The task is to find the pressure at which AlN (wurtzite) has a volume per atom of 10.210 Å³, within 0.020 Å³. The calculations use PET-OMat-S in UPET. Runs are possible only at 0, 2, 4 and 8 GPa.

The first run, at 4 GPa, gives 10.417 Å³.
So far the value is too high. It is known that pressure lowers the volume per atom. This points to 8 GPa as the next setting. The result is 10.222 Å³.
This is within the tolerance of the target. The search ends with two runs in total.